The question is at which biaxial strain in the (0001) plane the mean nearest-neighbour distance of Se (P3_121) reaches 2.4404 Å, within 0.0006 Å. Calculations with PBE+D3(BJ) in VASP answer it. Values can be obtained at -0.75, 0, +0.75 and +1.5 %, but not in between.

At 0 %, the first run gives 2.4447 Å.

This is too high. One run does not show which way to go. So a second run is made at +1.5 %. It gives 2.4371 Å.

A linear estimate from the last two runs puts the target near +0.85 %. The closest available setting is +0.75 %, which gives 2.4408 Å.

This meets the target of 2.4404 Å within the tolerance. The search is complete.